Screening of crystals of space group Pnma that contain oxygen for a given minimum direct gap

Among 10 crystals of space group Pnma that contain oxygen, we searched for one with a minimum direct gap of 5.426 eV to within 0.100 eV. Each candidate was calculated in turn with PBEsol as implemented in SIESTA. The calculations used structures that had previously been relaxed with PBE. The mean atomic mass of each candidate is already known and is listed below.

```
candidate  mean atomic mass (u)
GaHO2                      25.7
YHO2                       30.5
PbZrO3                     69.3
KSrVO4                     34.5
Ga2SiO5                    30.9
SrSnO3                     50.9
ZrO2                       41.1
AlHO2                      15.0
TiO2                       26.6
MgSiO3                     20.1
```

Among crystals of space group Pnma that contain oxygen, a higher mean atomic mass mostly goes with a smaller minimum direct gap, according to earlier results. We use this to guide the search. We started with GaHO2, which gave 3.249 eV. The value was too low. The next candidate, AlHO2, has a lower mean atomic mass of 15.0 u, and it gave 5.457 eV. It is therefore the crystal that was looked for. The search required two runs.